For Sr2HfRuO6 (I4/m), the strain along [110] under uniaxial stress is sought at which the uniaxial stress comes to 4.55 GPa within 0.60 GPa. The runs use PBE in VASP 6.6.1. Calculations are available only at the following settings: -2.4, -1.2, +1.2 and +2.4 %.

The first run, at +1.2 %, gives 3.20 GPa.

It is known that more stretching needs more tensile stress. As the value is too low, the search moves to +2.4 % and obtains 6.12 GPa.

The target of 4.55 GPa falls between the results for +1.2 % and +2.4 %, which are neighbours among the available settings. Neither result is within the tolerance, so the search ends without a match. The nearest value, 3.20 GPa, comes from +1.2 %, and linear interpolation places the target at about +1.8 %.